# Matching a wanted maximum gap near the Fermi level within point defects in crystals that contain silicon

The aim is to find, among 11 point defects in crystals that contain silicon, a crystal with a maximum gap near the Fermi level of 2.39 eV, accepted within 0.20 eV. Each candidate is calculated separately with PBE, using Quantum ESPRESSO 7.5.

Previous calculations have determined the distance to the site's neighbours of each candidate. These values are collected in the table below.

```
candidate   crystal structure                      defect  mean distance to neighbours (Å)
Si3GeSn2N8                 Pm                     6.25% C                           1.9666
Si2GeN4                    Pm   C-doped, cell of 28 atoms                           1.8515
Si2N2O                 Cmc2_1   C-doped, cell of 30 atoms                           1.8196
SiSn3O8                   R-3   F-doped, cell of 24 atoms                           2.2330
LuNbSi2O8               I-4m2  In-doped, cell of 48 atoms                           1.9980
SiGe                       Pm                    16.7% Sb                           2.6378
SiO2                    I-42d  Ge-doped, cell of 24 atoms                           1.7503
ZrHfSi2O8                 I-4  Ga-doped, cell of 24 atoms                           1.8583
Ti2Pt2SiGe              P-4m2   P-doped, cell of 24 atoms                           2.5572
Si3Ge3N8                  P-6   S-doped, cell of 28 atoms                           2.1511
Si5Ge                    P3m1  As-doped, cell of 36 atoms                           2.4418
```

Earlier results for point defects in crystals that contain silicon show that those with a larger distance to the site's neighbours mostly have a smaller maximum gap near the Fermi level. The next candidate is chosen with this in mind.

Starting with P-doped Ti2Pt2SiGe, the calculated maximum gap near the Fermi level is 0.87 eV.

To bring the value up, the next candidate should have a smaller distance to the site's neighbours. The choice is F-doped SiSn3O8, at 2.2330 Å, which gives 0.28 eV.

With F-doped SiSn3O8, the result moved away from the target instead of toward it. The distance to the site's neighbours is a useful guide but not a complete one, and the search continues. Since the value is too low, a candidate with a smaller distance to the site's neighbours is chosen next. This is Ga-doped ZrHfSi2O8, whose distance to the site's neighbours is 1.8583 Å, and its result is 4.30 eV.

The last two results, joined by a straight line, meet the target at a distance to the site's neighbours of about 2.0363 Å. Of the remaining crystals, In-doped LuNbSi2O8 (1.9980 Å) is closest. It gives 3.16 eV.

By a straight line through the two latest results, the target lies near a distance to the site's neighbours of 2.0924 Å. So next is S-doped Si3Ge3N8, at 2.1511 Å: 2.28 eV.

That meets the target of 2.39 eV within the tolerance, and the search stops after five runs.